The aim is to establish, by LAK calculations in VASP, the biaxial strain in the (001) plane at which the density of CeO2 (fluorite) equals 7.090 g/cm³ to within 0.020 g/cm³. The settings that can be calculated are -2, -1, 0, +1 and +2 %. Values in between cannot be run.

Starting at 0 %, the value obtained is 6.898 g/cm³.

With the current result too low, the search moves to -2 %, because stretching a crystal usually lowers its density. The new value is 7.098 g/cm³.

The value falls within tolerance, which concludes the search after two runs.

By interpolation between the runs, the value would be exactly 7.090 g/cm³ at roughly -1.92 %.